Finding the pressure that gives Al3GaAu2 (Pmmm) the wanted density

At what pressure does the density of Al3GaAu2 (Pmmm) come to 8.1 g/cm³ (within 0.1 g/cm³)? To find out, we ran PBE calculations in VASP. Only a fixed set of settings is available for runs, namely 0, 3, 6 and 9 GPa.

The first run, at 0 GPa, gives 7.8 g/cm³.

Running 6 GPa next gives 8.3 g/cm³. The choice of side comes from the fact that pressure raises the density, and the value before it was too low.

From a straight line through the last two points, the target should be at roughly 3.6 GPa. At 3 GPa, the nearest setting, we get 8.1 g/cm³.

This is close enough to the target of 8.1 g/cm³, which ends the search after three runs.

The table below collects every run from this page, in the order they were made.

```
pressure (GPa)  density (g/cm³)
0                           7.8
6                           8.3
3                           8.1
```